The question is at which pressure the lattice parameter c of Rb2AgBiCl6 (P4/mmm) reaches 10.8564 Å, within 0.0600 Å. We answer it with PBE calculations in SIESTA 5.4.2. The settings we can actually compute are 0, 2, 4 and 8 GPa, and no others.

The first run, at 0 GPa, gives 11.4291 Å. The current value is too high, and pressure usually shortens the lattice parameters. So the next run uses 2 GPa. The result is 10.8886 Å. That is within the tolerance, so the search stops here.